From a set of 9 crystals that contain nitrogen, a crystal with a band gap of 0.524 eV (tolerance 0.080 eV) is sought. The calculations are carried out with LAK in VASP 6.6.1, for one candidate at a time. The calculations start from structures that had already been relaxed at the PBEsol level.

The mean atomic mass of each candidate is already known and is listed below.

| candidate | structure | mean atomic mass (u) |
|---|---|---|
| TaNb2N3 | P-3m1 | 68 |
| Hf4C3N | Pm-3m | 96 |
| YSc2AlN4 | I4/mmm | 33 |
| AlGaIn2N4 | P3m1 | 48 |
| Y2Sc3N5 | R-3m | 38 |
| Y3ScGa4In4N12 | P3m1 | 51 |
| Mg2SiSnN4 | Pc | 31 |
| Sc2AlN3 | C2/c | 26 |
| Sc3AlInN5 | I4mm | 35 |

In earlier results for crystals that contain nitrogen, those with a higher mean atomic mass have, for the most part, a smaller band gap. The selection of candidates takes this into account. Calculated first, Sc2AlN3 gives a band gap of 1.183 eV. Too high, so Y2Sc3N5 is tried next, with a higher mean atomic mass of 38 u. Its result is 0.542 eV. The result is within the tolerance, and the search ends with this crystal.